This search seeks the strain along [001] under uniaxial stress for which the volume per atom of NaAlH2CO5 (Imma) equals 10.119 Å³ within 0.006 Å³. All runs are PET-OMat-S calculations in UPET 0.3.1. Only the settings -2, -1, 0, +1 and +2 % are available for calculation.

Run 1 is at +2 % and gives 10.173 Å³. The last result was too high. The relevant physical fact is that stretching a crystal usually gives it more volume. Accordingly, 0 % was chosen next. This run gave 10.117 Å³. This result matches the target of 10.119 Å³ within the tolerance. The search ends here, after two runs.